The aim is to find, among 14 crystals of space group Pmm2 that contain sulfur, a crystal with a Debye temperature of 177.46 K, allowing 4.00 K. Calculations with PBE in VASP are done for one candidate after another.

For every candidate, the mean atomic mass is known in advance and is given in the following table.

```json
[
  {"candidate": "Mg3CdTe3S", "mean atomic mass (u)": 75.02},
  {"candidate": "Zn2Hg2SeS3", "mean atomic mass (u)": 88.39},
  {"candidate": "ScCuSO", "mean atomic mass (u)": 39.14},
  {"candidate": "CdHg3Te3S", "mean atomic mass (u)": 141.13},
  {"candidate": "ZnHgSeS", "mean atomic mass (u)": 94.25},
  {"candidate": "MgPbSeS", "mean atomic mass (u)": 85.63},
  {"candidate": "Cd2Hg2SeS3", "mean atomic mass (u)": 100.14},
  {"candidate": "ZnCdHg2SeS3", "mean atomic mass (u)": 94.27},
  {"candidate": "CdHgTeS", "mean atomic mass (u)": 118.16},
  {"candidate": "Zn2Cd2Te2SeS", "mean atomic mass (u)": 90.23},
  {"candidate": "Zn3CdTe2SeS", "mean atomic mass (u)": 84.35},
  {"candidate": "Cd4TeSe2S", "mean atomic mass (u)": 95.91},
  {"candidate": "CaCdSeS", "mean atomic mass (u)": 65.88},
  {"candidate": "Zn4Te2SeS", "mean atomic mass (u)": 78.47}
]
```

Among crystals of space group Pmm2 that contain sulfur, a higher mean atomic mass has mostly gone together with a lower Debye temperature in earlier results, and the search makes use of this. The first candidate is ZnCdHg2SeS3, and its Debye temperature comes out as 195.61 K. This is too high, so a crystal with a higher mean atomic mass is chosen next: Cd2Hg2SeS3, with a mean atomic mass of 100.14 u. It gives 178.01 K. Since this result falls within the tolerance, this is the crystal that was sought, found after two runs.